### Screening crystals of the CdI2 type by lattice parameter c

We look for a lattice parameter c of 6.7919 Å, within 0.0800 Å, among 12 crystals of the CdI2 type, calculating one candidate at a time with rVV10 in the unnamed code. For guidance we use the mean atomic mass, which is known for all candidates:

\begin{tabular}{lr}
\hline
candidate & mean atomic mass (u) \\
\hline
NiS2 & 41 \\
FeBr2 & 72 \\
MoSe2 & 85 \\
VCl2 & 41 \\
SiTe2 & 94 \\
NiSe2 & 72 \\
MoTe2 & 117 \\
RhTe2 & 119 \\
SnCl2 & 63 \\
SiSe2 & 62 \\
NiO2 & 30 \\
Al2Ru & 52 \\
\hline
\end{tabular}

In earlier results for crystals of the CdI2 type, the lattice parameter c mostly rises with the mean atomic mass, so a higher mean atomic mass points to a larger lattice parameter c. This guides our choice.

First comes NiO2: 4.2823 Å.

That is too low, so the next crystal should have a higher mean atomic mass: MoTe2, with 117 u. It gives 7.1747 Å.

Since the value is too high, the next candidate has a lower mean atomic mass: SiTe2 with 94 u, giving 6.7443 Å.

That is close enough to the target of 6.7919 Å, so this crystal is the answer.